Matching a target volume per atom within a set of crystals that contain lead

Which of 13 crystals that contain lead has a volume per atom of 13.589 Å³, within 0.900 Å³? We calculate the volume per atom with PBE in GPAW, one candidate after another.

We start from the known mean atomic mass of the candidates, listed below.

```json
[
  {"candidate": "Ni3PtSi2Pb2", "structure": "Pm", "mean atomic mass (u)": 105.2},
  {"candidate": "Zn2Pb2TeSe3", "structure": "Fmm2", "mean atomic mass (u)": 113.7},
  {"candidate": "GeSnPb6C4", "structure": "C2", "mean atomic mass (u)": 123.5},
  {"candidate": "Rh6GePb", "structure": "P-6m2", "mean atomic mass (u)": 112.2},
  {"candidate": "CaPbO2", "structure": "P-6m2", "mean atomic mass (u)": 69.8},
  {"candidate": "SiPb3", "structure": "P-4m2", "mean atomic mass (u)": 162.4},
  {"candidate": "TiCu2PbO4", "structure": "I-4m2", "mean atomic mass (u)": 55.8},
  {"candidate": "PbBi", "structure": "CsCl type", "mean atomic mass (u)": 208.1},
  {"candidate": "BaPbAsBr", "structure": "Pmm2", "mean atomic mass (u)": 124.8},
  {"candidate": "Ag3Pb", "structure": "Fm-3m", "mean atomic mass (u)": 132.7},
  {"candidate": "SnPb", "structure": "I-4m2", "mean atomic mass (u)": 163.0},
  {"candidate": "Ge7Pb3C2", "structure": "Cm", "mean atomic mass (u)": 96.2},
  {"candidate": "SrSn2PbO6", "structure": "Fm-3m", "mean atomic mass (u)": 62.8}
]
```

Earlier results establish a rule that holds for crystals that contain lead: the mean atomic mass and the volume per atom mostly rise together. This rule steers the search.

We begin with GeSnPb6C4, which gives 24.078 Å³.

The result is too high. A lower mean atomic mass points to CaPbO2, with 69.8 u, and the calculation gives 16.108 Å³.

Since the result is too high, the next candidate has a lower mean atomic mass. We choose SrSn2PbO6 (62.8 u) and obtain 13.866 Å³.

This crystal meets the target of 13.589 Å³, and the search stops.